**Finding the biaxial strain in the (0001) plane that gives Cu3TeS3Cl (R3m) a target minimum direct gap**

We run PySCF with B3PW91 at several values of the biaxial strain in the (0001) plane until the minimum direct gap of Cu3TeS3Cl (R3m) lies within 0.009 eV of 1.882 eV. Before these calculations, we relax the crystal structures with PBEsol. We restrict the calculations to the settings 0, +1, +2 and +3 %, since the setup admits no others.

We begin with a run at 0 %. It gives 1.951 eV. The value from the first run is too high. That run used an extreme setting, so the search moves to the one side left open and tries +2 %. The result is 1.876 eV. That meets the tolerance, so no further run is needed.